## Screening crystals of four elements by density

Here we search 13 crystals of four elements for a density of 5.106 g/cm³, to within 0.100 g/cm³. Each candidate is calculated in turn with MACE-MPA-0+D3(BJ), using MACE.

The mean atomic mass of each candidate is already known and is listed below.

<table>
<tr><th>candidate</th><th>structure</th><th>mean atomic mass (u)</th></tr>
<tr><td>HfZn2GeO6</td><td>R3</td><td>47.79</td></tr>
<tr><td>K3Ca2SbO6</td><td>Fddd</td><td>34.60</td></tr>
<tr><td>Zn3AlInO6</td><td>R3m</td><td>39.45</td></tr>
<tr><td>Ga2Tl2Se3S</td><td>P3m1</td><td>102.15</td></tr>
<tr><td>Sr2ZrSnO6</td><td>P4mm</td><td>48.12</td></tr>
<tr><td>Al3In3Sb4As2</td><td>Cm</td><td>88.52</td></tr>
<tr><td>Mg2Hg4Te3Se3</td><td>P3m1</td><td>122.56</td></tr>
<tr><td>LaYAl2O6</td><td>P-3m1</td><td>37.78</td></tr>
<tr><td>KH2ClO</td><td>Cmcm</td><td>18.51</td></tr>
<tr><td>Zn2Cd2TeSe3</td><td>Fmm2</td><td>90.01</td></tr>
<tr><td>LuYAl2O6</td><td>I-42m</td><td>41.38</td></tr>
<tr><td>Ba2TaBiO6</td><td>R-3</td><td>76.06</td></tr>
<tr><td>KLaSn2O6</td><td>P4/mmm</td><td>51.14</td></tr>
</table>

In earlier results for crystals of four elements, a higher density mostly came with a higher mean atomic mass, so the mean atomic mass serves as a guide. The search opens with Zn3AlInO6, and the result is 5.396 g/cm³. Too high, so the next pick has a lower mean atomic mass. That is K3Ca2SbO6, at 34.60 u, and it comes out at 3.836 g/cm³. Since the value falls short, we turn to LaYAl2O6, with a higher mean atomic mass of 37.78 u. The result is 4.973 g/cm³. Result: no crystal found. The expected mean atomic mass is somewhere between 37.78 u and 39.45 u, going by the data so far and the rule used to pick candidates. No untried candidate lies in that interval. For reference, the closest value came from LaYAl2O6: 4.973 g/cm³.